I am searching 15 crystals that contain lead for a minimum direct gap of 1.821 eV, within 0.100 eV, calculating one candidate at a time with r2SCAN in VASP. Geometries: relaxed earlier with rev-vdW-DF2, then kept fixed for these calculations. Candidates with their mean atomic mass, known in advance:

| candidate | mean atomic mass (u) |
|---|---|
| SnPbO2 (P4mm) | 89.5 |
| TaPb2SbO6 (Pmm2) | 81.3 |
| Sc4PbTe7 (P-3m1) | 106.7 |
| HgPb2I6 (P3m1) | 152.9 |
| PbSnS2 (R3m) | 97.5 |
| TaPb2BiO6 (Pmm2) | 90.0 |
| SnPb3I8 (P3m1) | 146.3 |
| ZnPb2I6 (P3m1) | 137.9 |
| SnPbO3 (P4mm) | 74.8 |
| SnPb3O4 (I4mm) | 100.5 |
| Pb4TeSeS2 (Pmm2) | 137.4 |
| Pb3SO6 (P2_1/m) | 75.0 |
| Pb3AsPO8 (R3m) | 65.8 |
| BePbF4 (Pnma) | 48.7 |
| GePb7O8 (Cm) | 103.2 |

From what I have seen before for crystals that contain lead, the minimum direct gap tends to fall as the mean atomic mass rises. I pick candidates on that basis.

The first candidate is SnPb3I8, and its minimum direct gap comes out as 2.311 eV. Above target. Next candidate: HgPb2I6, mean atomic mass 152.9 u, which is higher. It gives 1.808 eV. This is within tolerance, so the search ends here after two runs.